At which strain along [0001] under uniaxial stress does the maximum zone-centre phonon frequency without LO shift of Al3AsP2 (P3m1) reach 430.14 cm⁻¹, within 0.80 cm⁻¹? Calculations with PBEsol in VASP are used to answer this question. Calculations are available only at the following settings: -1.5, -0.75, 0, +0.75 and +1.5 %.

The first run, at 0 %, gives 433.72 cm⁻¹.
Because the value is above the target and its trend is not yet known, the next run is placed at +1.5 %. It gives 425.72 cm⁻¹.
A straight line through the last two runs reaches the target at about +0.67 %. The nearest available setting is +0.75 %, which gives 429.74 cm⁻¹.
The result falls within the tolerance, which concludes the search.